The aim is to find the pressure at which the lattice parameter a of Na2SeO (P-6m2) reaches 4.137 Å, within 0.010 Å. This is determined by a series of PBE calculations in VASP. Within this study, a crystal can be evaluated at 0, 2.5, 5 and 10 GPa only.

Starting at 10 GPa, one obtains 4.030 Å.

So far the value is too low. It is known that pressure usually shortens the lattice parameters. The search therefore moves to 5 GPa, and the result is 4.136 Å. This agrees with the target of 4.137 Å within the tolerance, and the search ends after two runs.